The task is to find, among 11 crystals that contain phosphorus, one with a minimum direct gap of 0.78 eV, give or take 0.03 eV. Each candidate is calculated in turn with PBE in SIESTA. A separate method, LDA, was used to relax the structures first.

We already know the mean atomic mass of all candidates. Here it is:

```
candidate          mean atomic mass (u)
K5AuAsP (P6_3mc)                     62
Al4Sb2AsP (Ama2)                     57
Ga2AsP (R3m)                         61
AlIn4As2P3 (R3m)                     73
InP (wurtzite)                       73
K5AuSbP (P6_3mc)                     68
In5As4P (I-4)                        90
Al3Ga3Sb5P (P3m1)                    77
K5AuBiP (P6_3mc)                     79
K3P (P6_3/mmc)                       37
Ga4Sb2AsP (Ama2)                     79
```

Among crystals that contain phosphorus, a higher mean atomic mass usually goes with a smaller minimum direct gap. The search uses this as a guide.

The first calculation is for K5AuSbP. It yields 0.90 eV.

That is too high, so the next candidate should have a higher mean atomic mass. The choice is AlIn4As2P3, whose mean atomic mass is 73 u. It gives 0.76 eV.

That result is close enough to the target of 0.78 eV. The search ends with this crystal.